The question addressed here is what biaxial strain in the (0001) plane gives Ga3InSe3S (P3m1) a maximum zone-centre phonon frequency without LO shift of 315.69 cm⁻¹, within 1.00 cm⁻¹. It is answered by a sequence of PET-OMat-S+D3(BJ) calculations in UPET 0.3.1. Calculations are available only at the following settings: -2, -1, 0, +1 and +2 %.

The initial setting is 0 %, and the corresponding result is 309.97 cm⁻¹. This is below the target. Since a single run does not show which direction to take, a second run is made at +2 %. It gives 298.18 cm⁻¹.

Linear estimation from the two latest results suggests a setting of about -1.0 %. The nearest one available, -1 %, returns 316.02 cm⁻¹. The deviation from the target is within the tolerance, and the search stops here.